Finding the biaxial strain in the (010) plane that gives ZnCd3Se4 (Cm) a chosen strain normal to the plane

Calculations with SevenNet-0, run in SevenNet, can tell us at which biaxial strain in the (010) plane the strain normal to the plane of ZnCd3Se4 (Cm) comes to 2.26 %, within a tolerance of 0.20 %. The calculations can only be carried out at a fixed set of settings, namely -2, -1, +1 and +2 %.

Starting at −1 %, the calculation returns 1.13 %. The value so far is too low. Since a crystal that is stretched in a plane usually gets thinner across it, the next setting to try is −2 %, on the side this points to. It gives 2.33 %. The target of 2.26 % has now been reached closely enough, and the search finishes after two runs.